## A target band gap sought across crystals of space group Cm

The aim is to identify, among 9 crystals of space group Cm, a crystal whose band gap is 0.4 eV to within 0.1 eV. Candidates are calculated one after another with rVV10 using VASP. All calculations start from structures previously relaxed with PBEsol.

The mean atomic mass of each candidate is already known and is listed below.

```
candidate,mean atomic mass (u)
Ge4SnTe5,105
Cs3Rb5O4,74
ZnCdHg4Te6,145
ZnCdHg4S6,98
AlGaIn4P6,62
BaSrTi2O6,42
SiGeSn,73
SiGe,50
ZnCdHg4Se6,121
```

Earlier results for crystals of space group Cm show that those with a higher mean atomic mass mostly have a smaller band gap. This guides the choice of the next candidate. The first candidate is BaSrTi2O6, with a band gap of 1.9 eV. To bring the result down, a crystal with a higher mean atomic mass is chosen, namely ZnCdHg4Se6 at 121 u, and it yields 0.0 eV. On a straight line through the last two points, the target corresponds to a mean atomic mass of approximately 104 u. The nearest remaining crystal, Ge4SnTe5 (105 u), gives 0.3 eV. As the result falls within the tolerance, this crystal is the one the search was for.